# Selecting among crystals of three elements by effective electron mass

Calculations with LDA in VASP 6.6.1 are used to search 12 crystals of three elements for one with an effective electron mass of 0.399 mₑ, within 0.080 mₑ. Only one candidate is calculated at a time. All structures used here had been relaxed beforehand, with r2SCAN+D3(BJ). The minimum direct gap of each candidate is known from earlier calculations and is listed in the table below.

```json
[
  {"candidate": "SiSbTe3", "structure": "R-3", "minimum direct gap (eV)": 0.4},
  {"candidate": "H9C14I", "structure": "Pnma", "minimum direct gap (eV)": 2.5},
  {"candidate": "In8Se5S3", "structure": "Cm", "minimum direct gap (eV)": 0.4},
  {"candidate": "BiSI", "structure": "Pnma", "minimum direct gap (eV)": 1.7},
  {"candidate": "ZrSn2S6", "structure": "C2/m", "minimum direct gap (eV)": 0.8},
  {"candidate": "Sn3Se5S", "structure": "Cm", "minimum direct gap (eV)": 0.7},
  {"candidate": "WSeS", "structure": "P-3m1", "minimum direct gap (eV)": 1.6},
  {"candidate": "GaIn2Se3", "structure": "P1", "minimum direct gap (eV)": 0.3},
  {"candidate": "BiSCl", "structure": "Pnma", "minimum direct gap (eV)": 1.8},
  {"candidate": "MgMn2O8", "structure": "P-3m1", "minimum direct gap (eV)": 1.6},
  {"candidate": "Sn4TeS7", "structure": "P3m1", "minimum direct gap (eV)": 0.7},
  {"candidate": "BiIO", "structure": "Pnma", "minimum direct gap (eV)": 2.0}
]
```

Earlier results for crystals of three elements show a tendency for a larger minimum direct gap to go with a larger effective electron mass, and this tendency guides the search.

The first candidate is GaIn2Se3, and its effective electron mass is found to be 0.071 mₑ. This is too low, so a crystal with a larger minimum direct gap is taken next: Sn4TeS7, whose minimum direct gap is 0.7 eV. It gives 0.404 mₑ. This crystal is therefore the one sought, and the search is ended.